# Finding the thickness of a film with (11-20) faces that gives AlAs (wurtzite) a chosen band gap

This section searches for the thickness of a film with (11-20) faces that gives AlAs (wurtzite) a band gap of 1.826 eV, within 0.020 eV, using RPBE in SIESTA 5.4.2. All structures were first relaxed with PBE and then used as they were. The available settings are 4, 8.1, 12.1 and 16.2 Å. Calculations at any other setting cannot be requested.

Our first setting is 4 Å. The result is 2.075 eV.

The first run used the setting at one end of the available range, and its result was too high. That leaves only the settings on one side, so the workflow moves on to 12.1 Å, which gives 1.666 eV.

The runs at 4 Å and 12.1 Å fall on either side of the target. At 8.1 Å, which lies between them, the result is 1.816 eV.

With that, the target is reached within the tolerance and the workflow stops.